Target: mean nearest-neighbour distance of SnSe (rock salt) equal to 3.0187 Å, tolerance 0.0040 Å. Variable: share of Sn replaced by Pb. Method: PBEsol. Program: VASP. Runs are available only at the following settings: 0, 25, 50, 75 and 100 %.

Starting at 75 %, the result is 3.0346 Å. Since the value exceeds the target and a single point gives no slope, a run at 100 % follows. Result: 3.0518 Å.

A straight line through the two most recent results crosses the target at approximately 52 %. Calculated at 50 %: 3.0165 Å. This meets the target within the tolerance, which concludes the search.